Finding the strain along [11-20] under uniaxial stress that gives WMoS4 (P-6m2) a chosen minimum direct gap

For WMoS4 (P-6m2), a minimum direct gap of 1.457 eV is targeted, with a tolerance of 0.010 eV. The strain along [11-20] under uniaxial stress is varied, and each setting is calculated with LDA in Quantum ESPRESSO 7.5. The structures were not relaxed at the level used here. They were relaxed beforehand with PBE+D3(BJ). The search is restricted to -2.4, -1.2, 0, +1.2 and +2.4 %, since runs are possible at these settings alone.

At +1.2 %, the result is 1.498 eV.

This value is too high. A single run does not show which way to go, so a second run is made at +2.4 %. It gives 1.459 eV. This value is within the tolerance. The search ends after two runs.